We want to find the biaxial strain in the (001) plane at which Al3Cu2Ag (Fmm2) has a mean nearest-neighbour distance of 2.4961 Å, within 0.0020 Å. To find it, we use calculations with PBEsol, carried out in VASP. Calculations are available only at the following settings: -0.8, 0, +0.8 and +1.6 %.

We start at 0 % and obtain 2.5001 Å.

The value so far is too high. Since stretching a crystal usually moves its atoms apart, the next setting should lie on the side this indicates, so we try -0.8 %. It gives 2.4914 Å. Since -0.8 % and 0 % are adjacent settings and their results bracket 2.4961 Å without either being close enough, no setting satisfies the target. The best we can do is 0 %, which gives 2.5001 Å. A straight line through the two results crosses the target near -0.37 %.